For CsYTi2O6 (P4/mmm), the pressure is changed until the change in volume per atom comes to -3.7 %, within 0.2 %. Method: MACE-MPA-0. Program: MACE 0.3.16. Runs are available only at 2.5, 5, 7.5 and 10 GPa.

At 10 GPa, the first run gives -4.9 %. Since the first value was too low and came from an end setting, the search can only move one way. It moves to 7.5 GPa, which gives -3.8 %. This meets the target of -3.7 %. No further runs.